For 13 crystals that contain oxygen, the task is to find one whose Debye temperature equals 436.69 K within 20.00 K, by calculating the Debye temperature of single candidates in CP2K with LDA.

Earlier calculations provide the volume per atom for every candidate, as shown below.

```json
[
  {"candidate": "CaIn2O4", "structure": "spinel", "volume per atom (Å³)": 14.0},
  {"candidate": "AlInCdO4", "structure": "R3m", "volume per atom (Å³)": 12.0},
  {"candidate": "SiGeO4", "structure": "F-43m", "volume per atom (Å³)": 18.3},
  {"candidate": "Ca3MgO4", "structure": "P4/mmm", "volume per atom (Å³)": 12.4},
  {"candidate": "SnSiO4", "structure": "F-43m", "volume per atom (Å³)": 21.5},
  {"candidate": "Cs2CdSeSO6", "structure": "R3m", "volume per atom (Å³)": 17.3},
  {"candidate": "ScInO3", "structure": "R3c", "volume per atom (Å³)": 11.9},
  {"candidate": "RbAsO3", "structure": "cubic perovskite", "volume per atom (Å³)": 11.5},
  {"candidate": "Zn3CdO4", "structure": "P-4m2", "volume per atom (Å³)": 12.5},
  {"candidate": "CaHgSO", "structure": "P6_3mc", "volume per atom (Å³)": 19.0},
  {"candidate": "SiO2", "structure": "R32", "volume per atom (Å³)": 15.5},
  {"candidate": "Al3BiO6", "structure": "R3", "volume per atom (Å³)": 9.8},
  {"candidate": "ZrGeO4", "structure": "Cmmm", "volume per atom (Å³)": 10.8}
]
```

In earlier results for crystals that contain oxygen, the volume per atom and the Debye temperature mostly move in opposite directions: a larger volume per atom goes with a lower Debye temperature. This trend is used in selecting the next candidate.

The search begins with RbAsO3, giving 650.01 K. As the last result is too high, SiO2, with a larger volume per atom (15.5 Å³), was calculated next and gave 430.35 K. The search concludes with SiO2, for which 430.35 K is obtained, within tolerance of the target.